We search 11 crystals of space group Pmma for a volume per atom of 18.7 Å³, within 0.6 Å³, calculating one candidate at a time with rVV10 in the unnamed code. The mean atomic mass of each candidate is already known and is listed below.

| candidate | mean atomic mass (u) |
|---|---|
| InBN2 | 38.4 |
| ZnGeO2 | 42.5 |
| HfPbCl6 | 74.8 |
| ZnSnO2 | 54.0 |
| ZrPbCl6 | 63.9 |
| WMoSe4 | 99.3 |
| MnPbCl6 | 59.4 |
| ScBN2 | 20.9 |
| AlBN2 | 16.5 |
| GeSn | 95.7 |
| ZnPbO2 | 76.1 |

Among crystals of space group Pmma, a higher mean atomic mass has mostly gone with a larger volume per atom in earlier results, and the search uses this as a guide.

The first candidate is ScBN2, with a volume per atom of 10.4 Å³.

The result falls short of the target. The next candidate therefore has a higher mean atomic mass: MnPbCl6 (59.4 u), which gives 26.7 Å³.

A linear estimate from the last two results places the target near a mean atomic mass of 40.5 u. The closest remaining candidate is ZnGeO2, at 42.5 u, with 15.7 Å³.

Joining the last two results by a straight line gives about 47.1 u as the mean atomic mass for the target. ZnSnO2, with 54.0 u, is nearest among those left and gives 18.3 Å³.

The crystal matches the target value 18.7 Å³ within the tolerance, which ends the search.